### Al8Se5S3 (Pm): solving for the biaxial strain in the (001) plane at a wanted minimum direct gap

Target: minimum direct gap of Al8Se5S3 (Pm) equal to 1.17 eV within 0.01 eV, varying biaxial strain in the (001) plane. Method optB88-vdW, code VASP. The input structures are PBE+D3(BJ)-relaxed. The setting can only take the values 0, +0.8, +1.6 and +2.4 %.

Starting at 0 % gives 1.28 eV. Result of the first run is too high, and it was taken at the outermost setting. The search therefore continues on the only side left, with +1.6 %, giving 1.17 eV. This is on target: 1.17 eV at +1.6 %. Total: two runs.